### Adjusting the strain along [010] under uniaxial stress to reach a wanted minimum direct gap in TiO2 (C2/m)

We want the strain along [010] under uniaxial stress at which TiO2 (C2/m) has a minimum direct gap of 3.041 eV. A deviation of up to 0.005 eV is acceptable. The calculations use PBEsol in GPAW. Runs are possible only at the settings -3, -2, -1 and 0 %.

At 0 %, the calculation gives 2.979 eV.

A first result below the target at the outermost setting leaves only one direction open. The search therefore turns to -2 % and finds 3.041 eV.

The tolerance is met. The search took two runs.